Which of 11 crystals that contain magnesium has a maximum zone-centre phonon frequency without LO shift of 580.6 cm⁻¹, within 20.0 cm⁻¹? To answer this, the candidates are calculated one at a time with SevenNet-0 in SevenNet. The table below lists the bulk modulus of each candidate. These values come from earlier calculations.

| candidate | structure | bulk modulus (GPa) |
|---|---|---|
| Mg2MnB6 | C2/m | 202 |
| MgZn4O5 | I-4m2 | 126 |
| Mg3CdO4 | Cm | 106 |
| MgWO4 | Cmcm | 48 |
| MgPdO2 | Pmna | 120 |
| MgHg5Se3S3 | P3m1 | 45 |
| MgZr2O5 | Cmcm | 137 |
| MgZn2SnO4 | C2/m | 88 |
| MgCd2NiO4 | P3m1 | 93 |
| MgGeO3 | Pnma | 186 |
| Mg3Zn4CdO8 | Pm | 120 |

For crystals that contain magnesium, a higher bulk modulus mostly goes with a higher maximum zone-centre phonon frequency without LO shift. The search uses this as a guide.

The first calculation is for MgZr2O5. Its maximum zone-centre phonon frequency without LO shift is 678.3 cm⁻¹. This is too high. So the next candidate should have a lower bulk modulus. It is Mg3CdO4, with a bulk modulus of 106 GPa. It gives 524.1 cm⁻¹. Since this is too low, Mg3Zn4CdO8 is chosen next. Its bulk modulus, 120 GPa, is higher. It gives 551.1 cm⁻¹. By a linear estimate, the target needs a bulk modulus of about 135 GPa. Among the remaining crystals, MgZn4O5 is closest (126 GPa). It gives 590.2 cm⁻¹. This crystal fits. Four runs were made in all.